This section describes a search for the biaxial strain in the (0001) plane that brings the mean nearest-neighbour distance of ScInO3 (R-3) to 2.061 Å, with a tolerance of 0.001 Å. All runs use PBEsol in GPAW 26.7.0. Calculations can be performed only at -1, -0.5, 0, +0.5 and +1 %.

The initial setting is 0 %, for which the calculation gives 2.067 Å.

The next setting is -0.5 %, since the value so far is too high and stretching a crystal usually moves its atoms apart. The run with -0.5 % returns 2.061 Å.

The search therefore ends, the target of 2.061 Å having been reached within the tolerance after two runs.